### Finding the strain along [001] under uniaxial stress that gives WGe2 (I4/mmm) a chosen Fermi velocity

The aim of this experiment is to find the strain along [001] under uniaxial stress at which WGe2 (I4/mmm) has a Fermi velocity of 4.57 ×10⁵ m/s, with a tolerance of 0.02 ×10⁵ m/s. The runs use PBEsol in VASP. Within this protocol, a run can be made at each of -1.5, -0.75, 0, +0.75 and +1.5 %, and at no setting outside this list.

Run 1 is made at 0 %. It gives 4.64 ×10⁵ m/s.

A second run at +0.75 % is needed, as the value is too high and one point alone cannot show which way to go. It yields 4.73 ×10⁵ m/s.

From the last two results a linear estimate of -0.58 % follows. The nearest available setting to this is -0.75 %, which gives 4.56 ×10⁵ m/s.

With this the target of 4.57 ×10⁵ m/s is met within the tolerance, and the search is complete.